The aim is to find, among 13 crystals of three elements, a crystal whose elastic constant C11 is 203.70 GPa within 10.00 GPa. Each candidate is calculated in turn with PBEsol in VASP. Previous calculations give the mean nearest-neighbour distance of all candidates. They are shown in the following table.

\begin{tabular}{lr}
\hline
candidate & mean nearest-neighbour distance (Å) \\
\hline
AlIn3Sb4 (P-43m) & 2.7378 \\
Zr2SiN4 (spinel) & 1.9316 \\
CsAuI3 (I4/mmm) & 2.9408 \\
GaInPt (half-Heusler) & 2.6716 \\
K4HF3 (P4/mmm) & 2.6546 \\
GaAl3N4 (P-4m2) & 1.9012 \\
YIn3N4 (Pm-3m) & 2.3566 \\
VNiAs (half-Heusler) & 2.3994 \\
K2ZnH4 (I4/mmm) & 2.0856 \\
Li2AlRh (F-43m) & 2.5700 \\
Ca3AsI3 (Pm-3m) & 3.0734 \\
ZrGeO4 (P-42\_1m) & 1.9357 \\
Cd2TeS (I-42d) & 2.6067 \\
\hline
\end{tabular}

Earlier results for crystals of three elements show that those with a larger mean nearest-neighbour distance mostly have a lower elastic constant C11. This guides the choice among the candidates.

1. The search starts with Ca3AsI3, which gives 79.17 GPa.
2. Since the value is too low, AlIn3Sb4 is taken next for its smaller mean nearest-neighbour distance of 2.7378 Å. The result is 65.24 GPa.
3. Contrary to the expected trend, AlIn3Sb4 lies further from the target. The mean nearest-neighbour distance alone does not decide the outcome. Since the value is too low, YIn3N4 is taken next for its smaller mean nearest-neighbour distance of 2.3566 Å. The result is 291.19 GPa.
4. A linear estimate from the last two results places the target near a mean nearest-neighbour distance of 2.5042 Å. The closest remaining candidate is Li2AlRh, at 2.5700 Å, which gives 116.45 GPa.
5. Drawing a straight line through the last two results gives a mean nearest-neighbour distance near 2.4634 Å. VNiAs, with a mean nearest-neighbour distance of 2.3994 Å, is the nearest candidate left and yields 202.52 GPa.

This crystal is the one that was sought. Its value matches the target of 203.70 GPa within the tolerance.